Determination of the pressure at which GaN (zinc blende) attains a specified maximum zone-centre phonon frequency without LO shift

The aim is a maximum zone-centre phonon frequency without LO shift of 552.56 cm⁻¹ (tolerance 2.00 cm⁻¹) for GaN (zinc blende), to be reached by adjusting the pressure. All runs are carried out with VASP at the LAK level. The available settings are restricted to 0, 1.5, 3 and 4.5 GPa.

At 0 GPa, a value of 547.46 cm⁻¹ is obtained. The first run was made at an extreme of the available settings, and the value obtained was too low. Only the settings on one side therefore remain, and 3 GPa is taken next. It gives 563.43 cm⁻¹. On a straight line through the last two results the target lies near 1.0 GPa. This is approximated by 1.5 GPa, which gives 555.88 cm⁻¹. The results for 0 GPa and 1.5 GPa, two adjacent settings, bracket the target of 552.56 cm⁻¹, yet neither lies within the tolerance, so no setting can be given. Of the two, 1.5 GPa comes closest, with 555.88 cm⁻¹. The target is reached at about 0.9 GPa when a straight line is drawn between the two results.